The question was at which share of Te replaced by Se the mean nearest-neighbour distance of Ag2HgSiTe3O (Cm) comes to 2.2358 Å, within 0.0020 Å. I answered it by calculations with SevenNet-0 in SevenNet 0.13.0. Only the settings 0, 33.3, 66.7 and 100 % can be run, and no values in between.

I began at 0 %, which gave 2.2889 Å. With the extreme setting of the first run giving too high a result, every remaining candidate lay on a single side of it. Of these, 33.3 % was tried next, and the calculation returned 2.2370 Å. With this result the target is met within the tolerance, after two runs.